Choosing the strain along [0001] under uniaxial stress that gives Ga3AlN4 (P3m1) a target band gap

The strain along [0001] under uniaxial stress is varied until the band gap of Ga3AlN4 (P3m1) lies within 0.020 eV of 2.616 eV. The band gap is obtained with r2SCAN in VASP. Only the settings -1.6, -0.8, 0, +0.8 and +1.6 % are available for calculation.

The first run, at 0 %, gives 2.723 eV.

This is above the target. Since one run gives no direction, a second is made at +0.8 %. The result is 2.650 eV.

The last step moved toward the target without reaching it. Going further, the run at +1.6 % gives 2.573 eV.

The search stops at the neighbouring settings +0.8 % and +1.6 %. The target of 2.616 eV lies between the two results. Neither of them is within the tolerance. We report +0.8 % as the closest, with 2.650 eV. A straight-line estimate between the two gives about +1.15 %.

Every run described above appears in the table below, listed in the order it was made.

\begin{tabular}{lr}
\hline
strain (\%) & band gap (eV) \\
\hline
0 & 2.723 \\
0.8 & 2.650 \\
1.6 & 2.573 \\
\hline
\end{tabular}